The aim is to identify one of 9 crystals that contain molybdenum with a formation energy of -0.72 eV/atom, accurate to 0.03 eV/atom, and r2SCAN+SOC calculations in the unnamed code are carried out candidate by candidate. The table below lists the volume per atom of each candidate, taken from earlier calculations.

| candidate | structure | volume per atom (Å³) |
|---|---|---|
| ZrMo3CN3 | P3m1 | 10.6 |
| Nb2Mo | I4/mmm | 17.1 |
| TiMoSi4 | F222 | 13.7 |
| NbMo3CN3 | P3m1 | 10.3 |
| Ti2Mo | I4/mmm | 16.4 |
| V2Mo | I4/mmm | 13.9 |
| MoSiC2 | R3m | 11.6 |
| Hf2Mo | I4/mmm | 19.8 |
| TiMo3CN3 | P3m1 | 10.0 |

For crystals that contain molybdenum, earlier results show that the volume per atom and the formation energy mostly rise together, with a larger volume per atom usually coinciding with a higher formation energy, and the search made use of this.

Nb2Mo is taken as the first candidate and yields -0.10 eV/atom. Too high a result leads next to ZrMo3CN3, whose volume per atom of 10.6 Å³ is smaller, and the calculation gives -0.64 eV/atom. As the result exceeds the target, the search turns to a crystal with a smaller volume per atom, namely TiMo3CN3 (10.0 Å³), and obtains -0.72 eV/atom. As this result meets the target within the tolerance, this crystal is the one being looked for, and the search was complete after three runs.